The search covers 15 crystals that contain gallium. Sought: a minimum direct gap of 5.21 eV within 0.20 eV, calculated with HSE06@PBE in GPAW, one candidate per run. Geometries come from an earlier relaxation with PBEsol. Candidates with their known mean atomic mass:

```
candidate    structure  mean atomic mass (u)
Ga4Te3Se3           C2                    90
GaBiO3            C2/m                    65
Sr6GaP5       P6_3/mcm                    63
Al2GaBN4            Pm                    24
GaInP2              Cm                    62
AlGa2Sb3          P3m1                    89
RbGaO2           Fd-3m                    47
Ca2TaGaO6         I4/m                    43
Ga7As3P4            R3                    60
NbGaO4            Cmmm                    38
LuGaO3              R3                    59
GaAlP2          Pmc2_1                    40
Al5GaAg6O12      P-31m                    43
Ga3In5S8            C2                    65
GaInS3              Cc                    56
```

Earlier results for crystals that contain gallium show that a higher mean atomic mass mostly goes with a smaller minimum direct gap. This guides the choice of the next candidate.

First candidate: GaInS3, with a minimum direct gap of 2.31 eV.

Since the value is below the target, Al2GaBN4 follows, with its lower mean atomic mass of 24 u. It gives 5.06 eV.

This crystal meets the target within tolerance, found after two runs. End of search.